Calculations at the PBEsol level in Quantum ESPRESSO 7.5 are used here to find at which biaxial strain in the (111) plane the Poisson's ratio of MgO (rock salt) equals 0.1867, within 0.0009. We can run the calculations at -3.6, -2.4, -1.2 and 0 %, and at no other settings.

Starting at -1.2 %, the calculation gives 0.1921. Next comes 0 %, because the value is too high and one run alone does not tell which way to go. This gives 0.1864. With this result inside the tolerance, no further runs are needed. For exactly 0.1867, the interpolated setting is about -0.06 %.